The question addressed here is which of 12 crystals that contain yttrium has an effective electron mass of 2.061 mₑ, within 0.070 mₑ. The effective electron mass is calculated for one candidate at a time with SCAN in VASP 6.6.1. Structural relaxation preceded these calculations and was performed with PBE. The band gaps of the candidates are known from previous calculations and are given below.

```
candidate         band gap (eV)
YScAl2O6 (R32)            4.503
YAl3PN3 (Cm)              1.631
Y2Sc3GaN6 (Cm)            0.865
Y3Sc3GaN7 (R3m)           0.677
LaYGa2O6 (R32)            4.102
Y2Sc3AlN6 (Cm)            0.699
YSc2N3 (P-3m1)            0.365
YNbO4 (P2/c)              3.768
LuYAl2O6 (R3)             5.956
YAl3P4 (Cm)               1.916
LaYAl2O6 (P-3m1)          3.942
LuYAl2O6 (R32)            5.881
```

Earlier results for crystals that contain yttrium show that those with a larger band gap mostly have a larger effective electron mass, and this tendency guides the choice of candidates.

1. The first calculation concerns YSc2N3 and yields an effective electron mass of 0.226 mₑ.
2. This result is too low, so a crystal with a larger band gap is taken next: YScAl2O6, whose band gap is 4.503 eV. It gives 3.106 mₑ.
3. This result is too high, so a crystal with a smaller band gap is taken next: YAl3P4, whose band gap is 1.916 eV. It gives 0.613 mₑ.
4. The last two results, taken along a straight line, suggest a band gap near 3.419 eV. Among those not yet calculated, YNbO4 comes closest at 3.768 eV. Its result is 2.027 mₑ.

This crystal thus satisfies the condition of the search, which ends here.